The aim is to find the pressure at which Ba3ZnP2O (P4/mmm) attains a lattice parameter c of 10.30 Å, to within 0.01 Å. Calculations with PBEsol in VASP provide the answer. Only the settings 0, 1.5, 3 and 4.5 GPa enter the calculations, so the answer must come from among them.

The first run, at 4.5 GPa, gives 10.18 Å.

The current result is too low, and pressure usually shortens the lattice parameters. The next run therefore uses 1.5 GPa and yields 10.30 Å.

This meets the target of 10.30 Å within the tolerance, so no further runs are needed.